Calculations with PET-OMat-S+D3(BJ) in UPET 0.3.1 serve to determine the biaxial strain in the (0001) plane at which MgZnSe2 (P6_3mc) reaches a volume per atom of 24.95 Å³, within 0.05 Å³. Calculations can be carried out only at the following settings: 0, +1.2, +2.4 and +3.6 %.

The first run, at 0 %, gives 24.28 Å³. Because stretching a crystal usually gives it more volume, a value that is too low indicates which side to search next. The choice is +2.4 %, giving 24.98 Å³.

Here the result falls within the tolerance, which concludes the search. For exactly 24.95 Å³, interpolation between runs gives about +2.30 %.